Calculations with HSE06 in VASP were made, one candidate at a time, to find which of 13 crystals that contain selenium reached a minimum direct gap of 1.872 eV, within 0.090 eV. Before these calculations, the structures had been relaxed using PBEsol.

The table below gives the mean atomic mass of every candidate, which was known beforehand.

```
candidate    structure  mean atomic mass (u)
Cu2ZnSnSe4       I-42m                 78.38
Au2HgSnSe3S         Cm                122.78
Ge4SnTe4Se         R3m                 99.86
Li2HgSnSe3S         Cm                 75.27
MgPbSeS            R3m                 85.63
Be2Hg3Se4S       I-4m2                 96.77
MgSe         rock salt                 51.64
MgCd2Se2S       Cmc2_1                 73.19
Sc2GeTe3Se        Imm2                 89.19
Sb2Te2Se          C2/m                115.54
Pb3SeS2           P2/m                127.45
ZnCd3Se4          P3m1                 89.81
Pb3Se2S           Immm                135.27
```

Earlier results for crystals that contain selenium showed that those with a higher mean atomic mass mostly had a smaller minimum direct gap, and this guided the choice of candidates.

1. First, MgCd2Se2S was calculated, with a result of 2.510 eV.
2. The result was too high. A candidate with a higher mean atomic mass was therefore chosen, ZnCd3Se4 at 89.81 u, and it gave 1.711 eV.
3. Based on a linear estimate from the last two results, the target corresponded to a mean atomic mass of about 86.46 u. Next came MgPbSeS, the nearest remaining candidate (85.63 u), which gave 1.747 eV.
4. To bring the value up, the search moved to a lower mean atomic mass: Cu2ZnSnSe4, with 78.38 u, gave 0.605 eV.
5. Contrary to the rule of thumb, Cu2ZnSnSe4 moved the result away from the target. The mean atomic mass evidently did not decide the outcome on its own, and the search went on. As the result lay below the target, Li2HgSnSe3S was taken next for its lower mean atomic mass of 75.27 u, and it gave 1.881 eV.

It was thus the crystal the search had aimed at, and no further candidates were examined.